**Which biaxial strain in the (001) plane brings the minimum direct gap of SiGe3O8 (Cmmm) to its target value**

We have been determining, by calculation with PBE in GPAW 26.7.0, which biaxial strain in the (001) plane gives SiGe3O8 (Cmmm) a minimum direct gap of 1.68 eV to within 0.01 eV. The set of settings we were able to run comprises 0, +0.5, +1 and +1.5 % and nothing else.

A first run at 0 % yielded 1.80 eV. Since the first result was too high and had come from a setting at the edge of the range, every remaining candidate lay on a single side of it. The search moved to +0.5 %, and this run gave 1.75 eV.

Following a straight line through the previous two results, we expected to meet the target at about +1.20 %. The closest available setting, +1 %, gave 1.71 eV. From a linear estimate based on the last two runs we expected the target at about +1.38 %, so we ran at +1.5 %, the closest setting available, and obtained 1.68 eV. That is close enough to the target of 1.68 eV, and no further runs were needed.